The target is a lattice parameter a of 5.563 Å for BaSrRu2O6 (Imm2), with a tolerance of 0.010 Å. The setting to be varied is the pressure. All runs use MACE-MPA-0 in MACE. Calculations are available only at the following settings: 0, 5, 10 and 20 GPa.

The first run, at 0 GPa, gives 5.672 Å.

So far the result is too high. It is known that pressure usually shortens the lattice parameters. The search therefore moves to 5 GPa. The value there is 5.614 Å.

The last two runs define a straight line. It meets the target at roughly 9.4 GPa. The closest setting available is 10 GPa, with a result of 5.563 Å.

The target of 5.563 Å is thus met. The search required three runs.